### Effective hole mass among crystals of space group Cm

Among 15 crystals of space group Cm, the target is an effective hole mass of 1.17 mₑ to within 0.10 mₑ. Calculations use PW91 in SIESTA 5.4.2 and treat one candidate at a time. For each candidate, the band gap is known from earlier calculations:

```
candidate,band gap (eV)
Ga4As3P,0.415
Al4As3P,1.523
Cd4Te3Se,0.445
Al4In2As5P,1.109
MgZn3O4,1.429
MgZn3Cd2O6,0.683
Al2GaInO6,2.240
Zn3CdO4,0.446
Li4SiGeO6,3.864
ScAl3O6,4.097
Al2In2AsP3,1.020
Rb2K2Se3S3,0.721
Mg6ZnCdO8,2.091
Al2Ga2AsP3,1.389
ZnBe2Cd4HgSe8,0.775
```

Among crystals of space group Cm, a larger band gap has mostly gone with a larger effective hole mass in earlier results, and the search uses this as a guide.

Candidate 1, Al2Ga2AsP3, yields 0.21 mₑ.

That is too low, so a crystal with a larger band gap comes next: Al2GaInO6, with a band gap of 2.240 eV. It gives 2.71 mₑ.

A linear estimate from the last two results points to a band gap near 1.716 eV. The closest remaining candidate is Al4As3P, at 1.523 eV, with 0.26 mₑ.

Linear estimate from the last two results: a band gap of about 1.789 eV. Nearest remaining candidate: Mg6ZnCdO8 (2.091 eV). Result: 1.11 mₑ.

This value matches the target of 1.17 mₑ within the tolerance, so the search ends with this crystal.